The task: find which of 14 films that contain gallium reaches a band gap of 3.13 eV, within 0.08 eV, calculating one candidate at a time with PBEsol in VASP.

Known values of mean nearest-neighbour distance from earlier calculations:

<table>
<tr><th>candidate</th><th>crystal structure</th><th>film</th><th>mean nearest-neighbour distance (Å)</th></tr>
<tr><td>GaAu(001)</td><td>Pnma</td><td>12.6 Å</td><td>2.593</td></tr>
<tr><td>GaIn2AsN2(11-20)</td><td>P3m1</td><td>5.4 Å</td><td>2.102</td></tr>
<tr><td>ScAlGaN3(110)</td><td>I4mm</td><td>6.5 Å</td><td>2.029</td></tr>
<tr><td>Ga2RhRu(110)</td><td>Heusler</td><td>10.6 Å</td><td>2.551</td></tr>
<tr><td>GaIn2As3(010)</td><td>Cc</td><td>6.3 Å</td><td>2.504</td></tr>
<tr><td>GaBSO2(010)</td><td>Ima2</td><td>18.0 Å</td><td>1.659</td></tr>
<tr><td>GaNi2As(010)</td><td>Pmc2_1</td><td>17.0 Å</td><td>2.316</td></tr>
<tr><td>Al2GaN3(11-20)</td><td>P-3m1</td><td>5.8 Å</td><td>1.917</td></tr>
<tr><td>Al2GaAsP2(11-20)</td><td>P3m1</td><td>3.9 Å</td><td>2.313</td></tr>
<tr><td>Al3Ga5In2Au5(110)</td><td>–</td><td>11 Å, In at the surface</td><td>2.572</td></tr>
<tr><td>Ga3As2P(100)</td><td>I-4m2</td><td>4.0 Å</td><td>2.345</td></tr>
<tr><td>Li2GaPTe(110)</td><td>–</td><td>10 Å, Li at the surface</td><td>2.511</td></tr>
<tr><td>BaLiGaP2(100)</td><td>I-4m2</td><td>6.0 Å</td><td>2.535</td></tr>
<tr><td>GaPO4(100)</td><td>I-4</td><td>7.4 Å</td><td>1.590</td></tr>
</table>

In earlier results for films that contain gallium, mean nearest-neighbour distance and band gap mostly move in opposite directions, a larger mean nearest-neighbour distance coming with lower values of band gap. The next candidate is chosen accordingly. The search starts with Al3Ga5In2Au5(110): 0.00 eV. That is too low, so a crystal with a smaller mean nearest-neighbour distance comes next: GaPO4(100), with 1.590 Å. It gives 3.18 eV. The search therefore ends here with the crystal sought.